Finding the pressure at which AlCoAg2 (P3m1) attains a chosen Fermi velocity

This section concerns the pressure needed for the Fermi velocity of AlCoAg2 (P3m1) to reach 4.04 ×10⁵ m/s, within a tolerance of 0.02 ×10⁵ m/s. I ran PBEsol calculations in GPAW 26.7.0 at successive settings. Calculations can be carried out only at the following settings: 0, 5, 10 and 15 GPa.

I began at 15 GPa and obtained 4.23 ×10⁵ m/s.
Starting from an extreme setting gave a value that was too high. With every remaining setting on one side, 10 GPa was tried next, and the result was 4.05 ×10⁵ m/s.
This is close enough to 4.04 ×10⁵ m/s to fall within the tolerance, so no further runs were needed.